I searched 9 crystals of space group I-4m2 that contain nitrogen for a density of 6.7 g/cm³, allowing 0.2 g/cm³ either way, calculating one candidate at a time with PET-OMat-S in UPET. Here are the candidates with their mean atomic mass, which I had before the search.

| candidate | mean atomic mass (u) |
|---|---|
| Al3As2N | 40.8 |
| Ga3SbN2 | 59.8 |
| LaMg2TaN4 | 53.1 |
| Mg2BiSbN4 | 54.4 |
| Al3Sb2N | 56.4 |
| BaMgTa2N4 | 72.4 |
| Al3P2N | 26.2 |
| HfSeSN2 | 63.5 |
| MnMoN | 55.0 |

Earlier results show that, among crystals of space group I-4m2 that contain nitrogen, a higher mean atomic mass mostly goes with a higher density. This guided which candidate I tried next.

1. I calculated BaMgTa2N4 first. The result was 8.8 g/cm³.
2. The result was above the target, so the next run was Ga3SbN2, with its lower mean atomic mass of 59.8 u. It gave 5.9 g/cm³.
3. The last two results place the target at a mean atomic mass of about 63.3 u on a straight line. Nearest among the remaining crystals is HfSeSN2 (63.5 u), which gave 6.6 g/cm³.

Since this result is within the tolerance, I stopped here. This is the crystal the search was for.